## Search over pressure for a chosen lattice parameter a in YAlO3 (R-3)

Runs with PBEsol in GPAW 26.7.0 are used to find the pressure at which YAlO3 (R-3) has a lattice parameter a of 5.197 Å, to within 0.003 Å. Calculations are available only at the following settings: 0, 2, 4 and 8 GPa.

At 0 GPa, the first run yields 5.213 Å. The next run uses 4 GPa and gives 5.180 Å. This choice follows from the value so far being too high, since pressure usually shortens the lattice parameters. A straight line through the last two runs reaches the target at about 1.9 GPa. The nearest available setting is 2 GPa, which gives 5.195 Å. That is close enough to 5.197 Å, and no further runs are made. In total three runs were needed.